Task: find, among 13 crystals that contain tungsten, a crystal whose formation energy is -0.81 eV/atom (tolerance 0.10 eV/atom). Method: LDA, program: SIESTA 5.4.2, one candidate per run. The following table lists the mean nearest-neighbour distance of each candidate, known from earlier calculations.

```json
[
  {"candidate": "AlW (Cmmm)", "mean nearest-neighbour distance (Å)": 2.667},
  {"candidate": "NbW3Se5S3 (Pm)", "mean nearest-neighbour distance (Å)": 2.453},
  {"candidate": "WMoS4 (P2/m)", "mean nearest-neighbour distance (Å)": 2.405},
  {"candidate": "W4TeSe5S2 (P3m1)", "mean nearest-neighbour distance (Å)": 2.519},
  {"candidate": "PtWSe4 (P2/m)", "mean nearest-neighbour distance (Å)": 2.527},
  {"candidate": "WMoO4 (Cmmm)", "mean nearest-neighbour distance (Å)": 1.951},
  {"candidate": "WMo2 (Fmmm)", "mean nearest-neighbour distance (Å)": 2.702},
  {"candidate": "NbWS4 (Cm)", "mean nearest-neighbour distance (Å)": 2.404},
  {"candidate": "WMoSe6 (P4/mmm)", "mean nearest-neighbour distance (Å)": 2.439},
  {"candidate": "TiTaW2 (P4/mmm)", "mean nearest-neighbour distance (Å)": 2.734},
  {"candidate": "WSnO5 (Pmn2_1)", "mean nearest-neighbour distance (Å)": 1.880},
  {"candidate": "WAs2 (I4/mmm)", "mean nearest-neighbour distance (Å)": 2.656},
  {"candidate": "CrW2MoO12 (P4)", "mean nearest-neighbour distance (Å)": 1.775}
]
```

Among crystals that contain tungsten, a larger mean nearest-neighbour distance has mostly gone with a higher formation energy in earlier results. The search uses this as a guide.

For WSnO5, the first candidate, the calculated formation energy is -2.14 eV/atom. Too low, so a larger mean nearest-neighbour distance is chosen: NbWS4, at 2.404 Å. Result: -1.23 eV/atom. Linear estimate: mean nearest-neighbour distance about 2.646 Å. Nearest remaining candidate: WAs2, 2.656 Å. Result: 0.23 eV/atom. From the last two results, a straight line places the target near a mean nearest-neighbour distance of 2.476 Å. Nearest among those left: NbW3Se5S3 (2.453 Å). Result: -0.81 eV/atom. The result is within the tolerance, so this is the crystal that was looked for.